This memo describes a search among 13 crystals that contain barium for one with a band gap of 2.326 eV, within 0.200 eV. Candidates are calculated one by one with r2SCAN in GPAW. Values of the formation energy from earlier calculations are available for all candidates and are tabulated below.

```
candidate,formation energy (eV/atom)
BaSrNb2O6 (P4/mmm),-3.10
BaTiTe3 (P6_3/mmc),-1.26
BaSn5 (P6/mmm),-0.27
Ba2TiNbS6 (P-3m1),-1.88
Ba2ZrSnO6 (Fm-3m),-3.05
BaZnGeSb2 (P-6m2),-0.36
Ba4Zr2HfTiO12 (I4mm),-3.54
Ba2HI2F (P2_1/m),-2.40
BaNaHfBiO6 (P4_2/mmc),-2.42
Ba3Mn2O8 (R-3m),-2.53
Ba2GeSe2S2 (P2_1/m),-1.64
BaSrHfSnO6 (P4/n),-3.06
Ba2Bi (I4/mmm),-0.98
```

Earlier results for crystals that contain barium show that those with a higher formation energy mostly have a smaller band gap. This guides the choice of the next candidate.

Starting with BaSn5, the calculation yields a band gap of 0.000 eV.

Since the result falls short of the target, the next candidate should have a lower formation energy. This is Ba2GeSe2S2 (-1.64 eV/atom), which gives 2.221 eV.

This is the crystal that was sought, and the search ends.